**Uniaxial strain along x and the pressure of Pd (fcc): locating a target value**

The task is to find the uniaxial strain along x at which Pd (fcc) has a pressure of 4.7 GPa. A deviation of 0.3 GPa is allowed. Each run is a calculation with PBE, done in the unnamed code. The runs can be done at -3.45, -3.21, -2.45 and -0.25 %. No other settings are possible.

The first setting is -0.25 %. The value there is 0.4 GPa. We have a value that is too low. It is known that stretching a crystal lowers the pressure in it. This points to -3.21 % as the next setting. That run gives 6.0 GPa. Fit a straight line to the last two points. The target falls at about -2.52 %. So the next run is at -2.45 %. It gives 4.5 GPa. The result lies within the tolerance. We are done after three runs.